Aim: find the share of Pb replaced by Hf at which PbO2 (rutile) has a maximum zone-centre vibration frequency of 641 cm⁻¹, within 8 cm⁻¹. Calculations with PET-MAD-S 1.6 in UPET 0.3.1. Only the following settings are open for runs: 0, 25, 50, 75 and 100 %.

The first calculation, at 50 %, yields 758 cm⁻¹. The value is above the target, and the direction is not yet known. Second run at 100 % gives 799 cm⁻¹. Wrong direction. Run at 0 %, on the other side, gives 639 cm⁻¹. The target was 641 cm⁻¹, and this result is within tolerance. Done.